**Search over strain along [001] under uniaxial stress for a chosen density of Sr4Te3S (Pm-3m)**

Target for Sr4Te3S (Pm-3m): a density of 4.469 g/cm³, within 0.007 g/cm³. I vary the strain along [001] under uniaxial stress and calculate each setting with PET-OMat-S in UPET. The settings available to me are -1, 0, +1 and +2 %, and no others.

Run 1, at -1 %, gives 4.481 g/cm³. The last result is too high, and stretching a crystal usually lowers its density. I therefore chose +1 % as the next setting. Result: 4.415 g/cm³.

The target is bracketed by -1 % and +1 %. Next run at 0 %: 4.448 g/cm³. Between -1 % and 0 % there is no further setting to try. Their results bracket 4.469 g/cm³, but neither falls within the tolerance. I note -1 % as the closest, with 4.481 g/cm³, and a linear estimate of about -0.6 % for where 4.469 g/cm³ would be reached.

Table of all runs so far, in the order made:

```
strain (%)  density (g/cm³)
-1                    4.481
1                     4.415
0                     4.448
```